# Strain along [0001] under uniaxial stress and the minimum direct gap of Si3Ge3N8 (P-6)

For Si3Ge3N8 (P-6), which strain along [0001] under uniaxial stress gives a minimum direct gap of 2.875 eV, within 0.005 eV? Each run is an optB88-vdW calculation in VASP. A relaxation with PBE preceded these calculations. The calculations can be done at -2, -1, 0, +1 and +2 % and at no other setting.

The search begins at +2 %, with a result of 2.829 eV. A value that is too low at an end setting leaves one direction open. The search takes that direction. 0 % gives 2.910 eV. The last two runs define a straight line. It hits the target near +0.9 %. The run at +1 %, the nearest setting, gives 2.877 eV. That meets the tolerance, and the search stops after three runs.

All runs are collected below. They appear in the order in which they were made.

| strain (%) | minimum direct gap (eV) |
|---|---|
| 2 | 2.829 |
| 0 | 2.910 |
| 1 | 2.877 |